## The volume per atom of Al3Co2Ni2 (R-3m) as a function of biaxial strain in the (0001) plane: locating a target value

We look for the biaxial strain in the (0001) plane that brings the volume per atom of Al3Co2Ni2 (R-3m) to 12.371 Å³, allowing a tolerance of 0.030 Å³. The calculations use PBEsol in Quantum ESPRESSO 7.5. Since calculations could be done at -1.2, 0, +1.2 and +2.4 % only, the question must be answered among these values.

A first calculation at 0 % yields 12.075 Å³. Because stretching a crystal usually gives it more volume and the current value is too low, the search moves to +1.2 %. The result there is 12.283 Å³. Moving in the same direction again, to +2.4 %, gives 12.374 Å³. We stop here, since 12.374 Å³ at +2.4 % lies within the tolerance. This took three runs.